Crystals that contain platinum with a given density

Among 10 crystals that contain platinum, one with a density of 4.6 g/cm³ within 0.3 g/cm³ is sought. PBEsol calculations in GPAW 26.7.0 treat one candidate at a time. The mean atomic mass is already known for each candidate:

```
candidate         mean atomic mass (u)
ZnTlPt2 (P4/mmm)                164.98
Pd4PtRuSi3 (Pm)                  89.56
NiPtIr2Si4 (Pm)                  93.82
K2PtF4 (Fmmm)                    49.90
Ti2Pt2SiGe (R3m)                 97.77
Al3Pt5 (Pbam)                   132.04
TiAl2Pt (P3m1)                   74.23
PtAs2 (C2/c)                    114.97
CaPtO2 (R-3m)                    66.79
Y2PdPtBi2 (R3m)                 149.55
```

Within crystals that contain platinum, earlier data link a higher mean atomic mass with a higher density in most cases. This guides the choice, and the rule is not applied beyond crystals that contain platinum.

First candidate: Al3Pt5, giving 15.2 g/cm³. Above target, so a lower mean atomic mass is needed. CaPtO2, at 66.79 u, gives 7.5 g/cm³. Too high: the search moves to a lower mean atomic mass, choosing K2PtF4 (49.90 u). The result is 4.7 g/cm³. This crystal is the one sought, and the search ends after three runs.